Calculations with AM05, performed in SIESTA 5.4.2, are used to locate the thickness of a film with (10-10) faces at which AlP (wurtzite) has an ionisation energy of 5.542 eV, within 0.004 eV. Calculations are available only at the following settings: 6.7, 10, 13.4 and 16.7 Å.

At 6.7 Å, the starting point, the calculation returns 5.601 eV. Since the first run already used an extreme setting and its result came out too high, there was no choice about the direction of the next step. That step was 13.4 Å, with a result of 5.527 eV.

As the target lies between the outcomes at 6.7 Å and 13.4 Å, the following calculation is placed at 10 Å, and it returns 5.545 eV. The value is acceptably close to 5.542 eV, and no further runs are required.